### Tuning the lattice parameter c of Bi2Se3 (Pnma) by share of Se replaced by S

The target is a lattice parameter c of 11.35 Å for Bi2Se3 (Pnma), with a tolerance of 0.02 Å. The setting varied is the share of Se replaced by S. Each run uses PBEsol in VASP. Calculations could be carried out at 0, 33.3, 66.7, 83.3 and 100 % and at no other settings.

At 100 %, the calculation yields 10.94 Å. Since the first setting lies at one end of the range, a result that is too low leaves only one side open. The search moves to 83.3 %. This run gives 10.99 Å. Moving further in the same direction, we run at 66.7 %. It returns 11.03 Å. The last step went the right way but not far enough. The next run is at 33.3 %, further on. It gives 11.28 Å. The target has not yet been reached in this direction. We go on to 0 %. The result is 11.40 Å. The search ends without a match. The target of 11.35 Å lies between the results for 0 % and 33.3 %. Neither result is within the tolerance. The best available setting is 0 %, which gives 11.40 Å. Linear interpolation places the target near 14 %.